This section looks for a shear modulus of 36 GPa among 16 crystals of space group Pmm2, with a tolerance of 5 GPa. Calculations use SevenNet-0 in SevenNet and are done one by one.

The table below lists the volume per atom of each candidate from earlier calculations.

| candidate | volume per atom (Å³) |
|---|---|
| Fe2Ni2PdPt3 | 13.58 |
| AlGaPN | 15.72 |
| TaNbCN | 11.44 |
| ZrTiW2Si4 | 15.76 |
| CsLiTa2O6 | 19.21 |
| RuW2MoC4 | 10.47 |
| Zn2Hg2Te3Se | 31.51 |
| SrTi2PbO6 | 14.04 |
| FeNi2Pt | 12.25 |
| VW2MoC4 | 10.21 |
| Sr2ZrSnO6 | 14.42 |
| NiAu2Pd3Sn2 | 16.88 |
| WMo3C4 | 10.53 |
| Fe3Co4Ni4Pt | 11.39 |
| NaLaZr2O6 | 14.63 |
| WMoN2 | 10.41 |

Earlier results for crystals of space group Pmm2 show that those with a larger volume per atom mostly have a lower shear modulus. This guides the choice. VW2MoC4 is calculated first. The shear modulus is 130 GPa. This is too high. A crystal with a larger volume per atom is next: CsLiTa2O6, with 19.21 Å³. It gives 23 GPa. A linear estimate from the last two results gives a volume per atom of about 18.12 Å³. The closest remaining candidate is NiAu2Pd3Sn2 (16.88 Å³), which gives 8 GPa. Contrary to the rule of thumb, the result for NiAu2Pd3Sn2 moved away from the target. The volume per atom is not the only factor here. We go on. To bring the value up, a crystal with a smaller volume per atom is chosen. This is SrTi2PbO6 (14.04 Å³), which gives 38 GPa. This is the crystal sought. The search ends after four runs.